We search 12 crystals of four elements for a band gap of 0.487 eV, with a tolerance of 0.100 eV. Candidates are calculated one by one using SCAN in GPAW 26.7.0. Structure relaxation was done separately, with r2SCAN, before these runs.

The following table gives the known mean atomic mass for each candidate.

```
candidate           mean atomic mass (u)
AlGaB4N6 (Pm)                       18.7
LaAl2Cu3O6 (C2/m)                   40.0
AlIn2As2P (I-4m2)                   72.9
LaScAg2O4 (P2/c)                    58.0
InSiCN (P3m1)                       42.2
ZnCd2Br4F2 (Immm)                   72.0
TaNbW2Si5 (Cm)                      86.9
ZrGe2S2O4 (P1)                      40.5
ZrHf2GeO8 (Pmm2)                    54.1
Al2Au2SeS3 (C2)                     77.9
AlIn2As2N (I-4m2)                   70.1
BaTi2PbS6 (P4/mmm)                  63.3
```

The search is guided by earlier results for crystals of four elements: where the mean atomic mass is higher, the band gap is mostly smaller.

The first candidate is ZrGe2S2O4. Its band gap comes out as 2.745 eV. Since the value is above the target, the next choice is ZnCd2Br4F2, whose mean atomic mass is higher at 72.0 u. The result is 2.402 eV. This is too high, so the next candidate has a higher mean atomic mass: TaNbW2Si5, with 86.9 u. It gives 0.000 eV. A straight line through the last two results puts the target at a mean atomic mass of about 83.9 u. Of those left, Al2Au2SeS3 comes nearest (77.9 u), and it gives 2.150 eV. This search ends after four runs with no match for the target of 0.487 eV. By the search rule, the mean atomic mass of the wanted crystal should lie between 77.9 u and 86.9 u. No candidate left on the list has a mean atomic mass there. The best result so far was that of TaNbW2Si5, at 0.000 eV.